## Finding the pressure that gives Al2SiO5 (P-1) a wanted lattice parameter b

For Al2SiO5 (P-1), we look for the pressure that brings the lattice parameter b to 7.096 Å, within 0.003 Å. Each setting is calculated with rigid-ion Morse, using LAMMPS 22 Jul 2025. Possible runs are restricted to the settings 0, 1.5, 3 and 4.5 GPa.

The first run, at 0 GPa, gives 7.114 Å.

So far the result is too high. From physics we know that pressure usually shortens the lattice parameters. Following that, the next run is at 1.5 GPa, which gives 7.096 Å.

That is close enough to the target 7.096 Å, and the search ends after two runs.